The question addressed here is what biaxial strain in the (10-10) plane gives ScRu2 (P6_3/mmc) a mean nearest-neighbour distance of 2.648 Å, to within 0.002 Å. Each step is a calculation with PBEsol, carried out in VASP 6.6.1. The available settings are limited to 0, +0.75, +1.5 and +2.25 %.

The first run, at 0 %, gives 2.658 Å. The first run used a setting at one end of the available range, and its value was too high. Only settings on one side therefore remain, and the next is +0.75 %, which gives 2.649 Å. The value is accepted, being within the tolerance, and the search ends.